## Finding a crystal with a set mean nearest-neighbour distance among crystals of space group P4/nmm

For 8 crystals of space group P4/nmm, HSE06 calculations in the unnamed plane-wave code determine the mean nearest-neighbour distance one crystal at a time until one matches 2.6648 Å within 0.0200 Å. Below, we list the mean atomic mass that is already known for each candidate.

| candidate | mean atomic mass (u) |
|---|---|
| TaPt | 188.0 |
| TaRh | 141.9 |
| TaNi | 119.8 |
| AlAu | 112.0 |
| CeSnO4 | 53.8 |
| SrCaF4 | 33.9 |
| TiVC | 36.9 |
| TaPd | 143.7 |

Among crystals of space group P4/nmm, a higher mean atomic mass mostly goes with a larger mean nearest-neighbour distance, according to earlier results. The search uses this to pick candidates. The first candidate is CeSnO4, with a mean nearest-neighbour distance of 2.2524 Å. The result falls short of the target. We pick TaPd, with a higher mean atomic mass of 143.7 u, and obtain 2.6864 Å. A straight line through the last two results puts the target at a mean atomic mass of about 139.2 u. Among the remaining candidates, TaRh comes nearest (141.9 u), and it gives 2.6002 Å. The search ends without a match. The results so far and the rule that guides the search indicate that the wanted crystal should have a mean atomic mass between 141.9 u and 143.7 u, but no untried candidate falls in that range. The closest result is that of TaPd, at 2.6864 Å.